Which strain along [11-20] under uniaxial stress gives HfSeS (P3m1) the wanted density

This search looks for the strain along [11-20] under uniaxial stress that gives HfSeS (P3m1) a density of 7.06 g/cm³, within 0.01 g/cm³. Each run is a calculation with PBE+D3(BJ) in VASP. Runs were possible at a fixed set of values, namely -1, 0, +1 and +2 %.

We start at 0 %. The result is 7.01 g/cm³. The result is too low. Basic physics says that stretching a crystal usually lowers its density. This makes -1 % the sensible next setting. It returns 7.06 g/cm³. It lies within the tolerance of the target. No further run is needed.